## Looking through crystals that contain indium for the right effective electron mass

Using VASP 6.6.1 with r2SCAN, I went through 9 crystals that contain indium one at a time to find one with an effective electron mass of 0.141 mₑ, within 0.010 mₑ. Before these calculations, the structures had been relaxed with PBEsol. For each candidate, the band gap from earlier calculations is as follows.

| candidate | band gap (eV) |
|---|---|
| GaInO3 (P6_3/mmc) | 2.171 |
| ZnIn2Se4 (Ama2) | 1.225 |
| ScInO3 (C2/m) | 3.560 |
| AlGaInAs3 (Imm2) | 0.988 |
| Sc6AlInN8 (Cm) | 0.890 |
| Sc2GaInO6 (Cm) | 3.402 |
| ScIn2Cu3O6 (C2/m) | 1.226 |
| AlGa2InO6 (R3) | 3.364 |
| AlGa4In2Sb7 (Imm2) | 0.436 |

For crystals that contain indium, previous results show the effective electron mass is mostly larger where the band gap is larger. We use this to pick the next candidate.

Candidate 1 is GaInO3, with an effective electron mass of 0.220 mₑ. Too high. Going to a smaller band gap, I picked ZnIn2Se4 (1.225 eV), which gives 0.138 mₑ. That matches the target of 0.141 mₑ, and the search is done after two runs.